Task for CsCl (CsCl type): tune the pressure until the minimum direct gap hits 5.766 eV, within 0.020 eV. All runs use r2SCAN in GPAW 26.7.0. The only settings we can calculate are 0, 1.5, 3, 4.5 and 6 GPa.

We start at 0 GPa and get 5.906 eV.
The first run sits at an end of the available settings and comes out too high. That leaves settings on one side only. Next is 3 GPa, which gives 5.756 eV.
This meets the target of 5.766 eV, so no further runs are needed.
An interpolation between the runs puts an exact 5.766 eV near 2.80 GPa.